Locating the number of layers that yields a desired band gap for MoS2 (R3m)

The aim is a band gap of 1.796 eV (tolerance 0.040 eV) for MoS2 (R3m), to be reached by varying the number of layers. Calculations use HSE06@PBE in GPAW. The crystal structures were relaxed beforehand with r2SCAN+D3(BJ). Runs can be carried out only at 1, 2, 3 and 4 layers, with no intermediate settings.

We start at 4 layers and obtain 1.541 eV. The first run used a setting at one end of the available range and gave a value below the target, so only settings on one side remain. The next run, at 3 layers, gives 1.617 eV. Right direction, insufficient step: we continue to 1 layer and obtain 2.328 eV. The target lies between the results at 1 layer and 3 layers, so 2 layers is next. It gives 1.799 eV. The search is complete after four runs, since this value matches the target within the tolerance.